## Locating the share of Mg replaced by Cd at which Mg5ZnO6 (P31m) reaches a target formation energy

The aim is to find the share of Mg replaced by Cd that brings the formation energy of Mg5ZnO6 (P31m) to -1.132 eV/atom, within 0.070 eV/atom. We answer this with PBEsol in VASP 6.6.1. The available settings are limited to 0, 20, 60, 80 and 100 %.

The first run, at 60 %, gives -1.662 eV/atom.

This is too low, and a single run does not show which way to go, so we add a run at 0 %. It gives -2.507 eV/atom.

The last two runs define a straight line that meets the target at about 98 %. We therefore calculate at 100 %, the nearest option, which gives -1.096 eV/atom.

This value is within the tolerance, which ends the search.

The following table collects every run from this section, in the order of execution.

```json
[
  {"share replaced (%)": 60, "formation energy (eV/atom)": -1.662},
  {"share replaced (%)": 0, "formation energy (eV/atom)": -2.507},
  {"share replaced (%)": 100, "formation energy (eV/atom)": -1.096}
]
```